# The strain along [001] under uniaxial stress at which Ti2FeMo (P2/m) reaches the target uniaxial stress

The aim is to find the strain along [001] under uniaxial stress at which Ti2FeMo (P2/m) has a uniaxial stress of 1.96 GPa, to within 0.30 GPa. Each run uses PBE in Quantum ESPRESSO. Calculations are available only at -2, -1, +1 and +2 %.

The first run, at +1 %, gives 1.21 GPa. The value so far is too low. Since more stretching needs more tensile stress, the next setting is +2 %. It gives 2.50 GPa. The target of 1.96 GPa falls between the results of the neighbouring settings +1 % and +2 %. Both results lie outside the tolerance, so no setting is found. Of the two, +2 % comes closest, with 2.50 GPa. Interpolating linearly gives about +1.6 %.